Which biaxial strain in the (001) plane gives Co2Pd (Immm) a Fermi velocity of 2.919 ×10⁵ m/s? We accept results within 0.002 ×10⁵ m/s. The calculations use GPAW with PBEsol. The choice is limited to -3, -1.5, 0, +1.5 and +3 %. A run at a setting in between is not possible.

We start at 0 %. The result is 2.915 ×10⁵ m/s.
This is too low. One run does not show which way to go, so we try -3 %. It gives 2.955 ×10⁵ m/s.
Since the target falls between the results at -3 % and 0 %, we go to -1.5 %. There we obtain 2.920 ×10⁵ m/s.
That is within the tolerance, so the search stops here.
If we interpolate between the runs, we get 2.919 ×10⁵ m/s exactly at about -1.20 %.